The aim is the pressure at which Na2GaCoO4 (P-3m1) has a minimum direct gap of 1.356 eV, to within 0.010 eV. Calculations use PBE in Quantum ESPRESSO 7.5. The available settings are 0, 5, 10, 15 and 20 GPa. No other setting can be run.

A first run at 0 GPa yields 1.201 eV. The opening run, at the extreme setting, gave a value below the target. That leaves settings on a single side, and 10 GPa came next, with a result of 1.310 eV. A straight line through the last two runs reaches the target at about 14.2 GPa. The nearest available setting, 15 GPa, gives 1.358 eV. That result is within the tolerance, and the search stops after three runs.